# The minimum direct gap of crystals of space group I4_1/a: selection of a crystal with the wanted value

From 12 crystals of space group I4_1/a, a crystal with a minimum direct gap of 0.9 eV, within 0.1 eV, is to be found. Candidates are calculated singly with PBEsol in VASP.

The mean atomic mass, already known for each candidate, is listed below.

```
candidate,mean atomic mass (u)
Na2Si2O5,20
ZnAg2O4,49
BiAsO4,58
AuReO4,75
VInO4,38
K2Si2O5,24
CaTeO4,39
ZnCu2O4,37
LaNbSe4,91
SbAsO4,43
Li2Si2O5,17
InAsO4,42
```

Among crystals of space group I4_1/a, a higher mean atomic mass has mostly been found together with a smaller minimum direct gap in earlier calculations, and the search is guided accordingly.

The first candidate is SbAsO4, with a minimum direct gap of 2.3 eV. The result is too high. AuReO4, whose mean atomic mass is higher at 75 u, follows and gives 0.8 eV. This crystal is therefore the one that was sought, and the search ends.